# Finding the pressure that gives GeTe (R3m) a chosen elastic constant C12

For GeTe (R3m), what pressure gives an elastic constant C12 of 24 GPa within 1 GPa? Calculations with PBEsol, done in VASP 6.6.1, will tell us. The calculations can only be run at the following settings: 0, 1.5, 3 and 4.5 GPa.

We begin at 1.5 GPa and obtain 21 GPa.

The value is below the target. With only one point we cannot yet say in which direction to move, so we try 3 GPa next and get 24 GPa.

That is close enough to the target of 24 GPa, and no further runs were needed. In total the search took two runs.